## Adjustment of the density of ZnCu2GeSe4 (I-42m) through the biaxial strain in the (001) plane

Calculations with PBEsol, performed in SIESTA, are used to find the biaxial strain in the (001) plane that brings the density of ZnCu2GeSe4 (I-42m) to 5.401 g/cm³ within 0.005 g/cm³. Runs can be carried out at 0, +1, +2 and +3 % and at no other settings.

A first run at +1 % gives 5.368 g/cm³. It is known that stretching a crystal usually lowers its density. With the value so far too low, 0 % was therefore calculated next, giving 5.402 g/cm³. The target value, 5.401 g/cm³, is thus reached within the tolerance, and the search was stopped.